We calculate the maximum zone-centre phonon frequency without LO shift of AlP (zinc blende) with RPBE in SIESTA 5.4.2 at several values of the biaxial strain in the (001) plane until it equals 419 cm⁻¹ within 1 cm⁻¹. The available settings are 0, +0.75, +1.5 and +2.25 %, and no others.

The run at 0 % comes out at 431 cm⁻¹. With the extreme setting the value is too high, which leaves settings on one side only. +1.5 % comes next and gives 423 cm⁻¹. Drawing a straight line through the last two results gives roughly +2.25 %. The closest setting, +2.25 %, yields 419 cm⁻¹. The target of 419 cm⁻¹ is met within the tolerance, and the search stops here.